## The pressure required for a given lattice parameter c of Pb5Te2SeS2 (I4mm)

The aim is to establish the pressure for which the lattice parameter c of Pb5Te2SeS2 (I4mm) lies within 0.040 Å of 31.411 Å. To this end, runs at several settings were made with PET-MAD-S 1.6 in UPET 0.3.1. Only the settings 0, 0.5, 1, 1.5 and 2 GPa are accessible to calculation.

A first calculation at 2 GPa yields 31.021 Å.

The next run uses 1 GPa and gives 31.436 Å. This setting was chosen because the value so far was too low, and pressure usually shortens the lattice parameters.

The deviation from the target is within the tolerance, and the search ends here.

An interpolation between the runs places the exact value of 31.411 Å at approximately 1.060 GPa.